## Finding the biaxial strain in the (100) plane that gives Al4CoNi3 (Pmmm) a chosen density

For Al4CoNi3 (Pmmm), what biaxial strain in the (100) plane gives a density of 6.128 g/cm³ within 0.007 g/cm³? Calculations with PBEsol, done in Quantum ESPRESSO 7.5, will tell us. The available settings are -1, 0, +1 and +2 %. Any answer therefore has to be one of these values.

Our first calculation is at +2 %. The result is 6.024 g/cm³. The result so far is too low. Since stretching a crystal usually lowers its density, the next setting should lie on the side that corrects this, so we ran 0 %, which gave 6.132 g/cm³. That is close enough to the target of 6.128 g/cm³, and no further runs were needed. In total the search took two runs. To reach 6.128 g/cm³ exactly, one would need about +0.07 %, as interpolation between the runs shows.